**Selecting among crystals that contain zinc by minimum direct gap**

The aim was to identify which of 10 crystals that contain zinc had a minimum direct gap of 1.963 eV within 0.100 eV. Candidates were calculated one after the other with r2SCAN in GPAW. The mean nearest-neighbour distance of each candidate, known from earlier calculations, is listed below.

| candidate | structure | mean nearest-neighbour distance (Å) |
|---|---|---|
| ZnAlInTe2S2 | C2 | 2.4186 |
| Zn3HgSe2S2 | P3m1 | 2.3934 |
| Ca3ZnO4 | Cmmm | 2.3095 |
| Zn2HgTe2Se | I-4m2 | 2.6036 |
| ZnSnO2 | Imma | 2.0489 |
| Zn3Cd3Te5S | P3m1 | 2.6381 |
| ZnHF | half-Heusler | 2.1132 |
| NaZnAs | half-Heusler | 2.7100 |
| Zn2Al3InO8 | R-3m | 1.9468 |
| Zn2SiGeP4 | Pc | 2.2871 |

For crystals that contain zinc, earlier results indicated that the minimum direct gap was mostly smaller when the mean nearest-neighbour distance was larger. The choice of candidates followed this trend.

For Zn3Cd3Te5S, calculated first, the minimum direct gap came out as 0.918 eV. The value lay below the target, and the search moved to a smaller mean nearest-neighbour distance. The candidate Zn3HgSe2S2, with a mean nearest-neighbour distance of 2.3934 Å, gave 1.213 eV. The result fell short of the target, so a candidate with a smaller mean nearest-neighbour distance was calculated next. For Ca3ZnO4, with 2.3095 Å, the result was 3.661 eV. The interval from 2.3095 Å to 2.3934 Å in mean nearest-neighbour distance was indicated by the results and the search rule as the location of the wanted crystal. No untried candidate lay within it, so the search was closed. The closest computed value was that of Zn3HgSe2S2, 1.213 eV.